Finding the biaxial strain in the (001) plane that gives In2Ag (I4/mcm) a wanted density

The task in this entry is to find the biaxial strain in the (001) plane at which the density of In2Ag (I4/mcm) comes to 8.315 g/cm³, with a tolerance of 0.007 g/cm³. I use r2SCAN in GPAW 26.7.0. The available settings are limited to -0.8, 0, +0.8 and +1.6 %. No other settings can be run.

The first run, at 0 %, gives 8.367 g/cm³.

With the value too high at this point, I use the fact that stretching a crystal usually lowers its density. Accordingly I run +0.8 % next, which gives 8.316 g/cm³.

The result falls inside the tolerance, and I stop the search at this point.